Our target is a volume per atom of 31.36 Å³ for GaIn3Te2Se2 (P3m1), within 0.04 Å³. We vary the biaxial strain in the (0001) plane and calculate each setting with PBE+D3(BJ) in VASP. We restrict the search to -1, -0.5, 0, +0.5 and +1 %, since the setup allows runs at these settings only.

The first run, at 0 %, gives 31.06 Å³.
The result so far is too low. Since stretching a crystal usually gives it more volume, the search moves to +0.5 %, which gives 31.27 Å³.
We keep the direction and extend the step to +1 %. The result is 31.49 Å³.
Between +0.5 % and +1 %, which sit next to each other among the available settings, the result crosses 31.36 Å³ without either run landing within the tolerance. The search reports +0.5 % as the closest, at 31.27 Å³. Linear interpolation gives about +0.70 %.

The following table collects every run from the steps above in the order we carried them out.

```
strain (%),volume per atom (Å³)
0,31.06
0.5,31.27
1,31.49
```